Screening of crystals that contain silver for a target elastic constant C33

Among 12 crystals that contain silver, a crystal with an elastic constant C33 of 173 GPa within 5 GPa is sought. The elastic constant C33 is calculated for one candidate at a time, with PET-OMat-S in UPET.

Listed below is the volume per atom of every candidate, as known from earlier calculations.

| candidate | volume per atom (Å³) |
|---|---|
| AlCuAg2 (P3m1) | 15.8 |
| Mn2GaAg4Si (R-3m) | 16.4 |
| KAgCl2 (P-3m1) | 26.6 |
| NiAg2Ru (P4/mmm) | 15.0 |
| TiAgGe (P-62m) | 17.0 |
| Co2AgPd (P-6m2) | 14.0 |
| TiAgGe (I4/mmm) | 17.1 |
| CuAgAu3Sn3 (P3m1) | 22.0 |
| Rb5AgSe3 (P-62m) | 42.6 |
| FeAgP (P-62m) | 15.0 |
| InAgAuPd (P3m1) | 18.7 |
| Zr2NiAg (P4/mmm) | 18.2 |

For crystals that contain silver, earlier results indicate that the elastic constant C33 is mostly lower where the volume per atom is larger. Candidates are chosen accordingly.

1. The search starts with Mn2GaAg4Si, which gives 158 GPa.
2. With the result too low, Co2AgPd is calculated next, as its volume per atom of 14.0 Å³ is smaller. The value obtained is 236 GPa.
3. A linear estimate from the last two results places the target at a volume per atom near 15.9 Å³. The closest remaining candidate is AlCuAg2, at 15.8 Å³, which yields 167 GPa.
4. A smaller volume per atom is sought because the last value is too low. The candidate NiAg2Ru (15.0 Å³) is taken and gives 168 GPa.

The target of 173 GPa is met, so this is the crystal that was looked for.